The goal is a density of 6.706 g/cm³ for CdHgSeS (R3m), within 0.020 g/cm³, by adjusting the biaxial strain in the (0001) plane. The runs below were done with PET-OMAD-S in UPET 0.3.1. Runs can be set up at -4.5, -3, -1.5 and 0 %, but not at any setting other than these.

Starting at 0 %, the calculation gives 6.593 g/cm³. The value so far is too low. Since stretching a crystal usually lowers its density, the next setting to try is −1.5 %, which gives 6.702 g/cm³. That counts as a match for the target, and the search is finished after two runs.